At which biaxial strain in the (110) plane does the mean nearest-neighbour distance of TiNbPb2O6 (P4/mmm) reach 2.142 Å, within 0.001 Å? I answer this with PBEsol calculations in SIESTA 5.4.2. Keep in mind that the calculations cover just 0, +1.2, +2.4 and +3.6 %. Values in between were not computed.

I begin with 0 %, which yields 2.132 Å. The value so far is too low. Since stretching a crystal usually moves its atoms apart, I know which side to search on, and I try +1.2 % next. It gives 2.142 Å. This meets the target of 2.142 Å within the tolerance, and the search stops.